Screening of crystals that contain mercury for a given volume per atom

Calculations with r2SCAN in the unnamed plane-wave code are used to find which of 13 crystals that contain mercury has a volume per atom of 23.32 Å³ to within 0.80 Å³, treating one candidate at a time.

The candidates are listed below together with their mean atomic mass, which is known in advance.

```
candidate         mean atomic mass (u)
HgS (rock salt)                  116.3
MnHg (CsCl type)                 127.8
HgTe (P4/mmm)                    164.1
Hg8H (R-3m)                      178.4
HgH (NiAs type)                  100.8
CdHgS2 (R3m)                      94.3
ZnHgO2 (P-4m2)                    74.5
HgTe (Imm2)                      164.1
HgTe (wurtzite)                  164.1
HgSb (WC type)                   161.2
Hg4S3O (P-43m)                   114.3
Hg2S (P6/mmm)                    144.4
HgTe (P1)                        164.1
```

For crystals that contain mercury, the volume per atom is mostly larger where the mean atomic mass is higher, according to earlier results. This relation informs the selection.

The first calculation concerns HgH. Its volume per atom comes out at 14.27 Å³. Since the value falls short of the target, the next candidate should have a higher mean atomic mass. The calculation for Hg2S, whose mean atomic mass is 144.4 u, gives 23.82 Å³. The result matches the target of 23.32 Å³ within the tolerance, so this crystal is the one sought, found after two runs.